The question is which biaxial strain in the (001) plane gives BaZr2PbO6 (Pmm2) a volume per atom of 15.67 Å³, to within 0.03 Å³, and it is answered by PBE calculations in VASP. Here the available settings are 0, +1, +2 and +3 %, and results exist for no others.

We begin at +2 % and obtain 15.46 Å³. As the value we have is too low, we use the fact that stretching a crystal usually gives it more volume to decide where to go next. This points to +3 %, for which the calculation gives 15.68 Å³. That is close enough to the target, and the search is complete after two runs.